For AlIn3P4 (P-43m), the strain along [110] under uniaxial stress giving a volume per atom of 24.13 Å³ within 0.02 Å³ is located with PBEsol calculations in the unnamed plane-wave code. Runs are restricted to -1, 0, +1 and +2 %, and no other settings can be used.

The calculation at 0 % yields 24.02 Å³. It is known that stretching a crystal usually gives it more volume. With the current value too low, +2 % was therefore chosen next, and 24.22 Å³ was obtained. A straight line through the last two runs reaches the target at about +1.1 %. The nearest available setting is +1 %, which gives 24.12 Å³. This result lies within the tolerance of the target value, so no further runs were made.